In this section, 8 crystals with the zinc-blende structure were searched for one with a band gap of 1.42 eV to within 0.06 eV. The runs were made one after another with PBE+D4 in VASP 6.6.1.

Previous calculations supplied the volume per atom of all candidates, which are set out in the following table.

<table>
<tr><th>candidate</th><th>volume per atom (Å³)</th></tr>
<tr><td>AlAs</td><td>22.76</td></tr>
<tr><td>AlP</td><td>20.24</td></tr>
<tr><td>CdO</td><td>16.69</td></tr>
<tr><td>HgSe</td><td>29.55</td></tr>
<tr><td>InAs</td><td>28.54</td></tr>
<tr><td>AlN</td><td>10.41</td></tr>
<tr><td>BP</td><td>11.40</td></tr>
<tr><td>CdS</td><td>25.15</td></tr>
</table>

In choosing among the candidates, use was made of earlier results for crystals with the zinc-blende structure: those with a larger volume per atom had mostly shown a smaller band gap.

The search began with HgSe, which gave 0.00 eV. Too low a value led to AlP, whose volume per atom of 20.24 Å³ was smaller. The calculation gave 1.57 eV. A straight line through the last two results put the target at a volume per atom of about 21.13 Å³. Of the candidates left, AlAs came nearest, at 22.76 Å³, and it gave 1.44 eV. This crystal was therefore the one sought, and the search ended after three runs.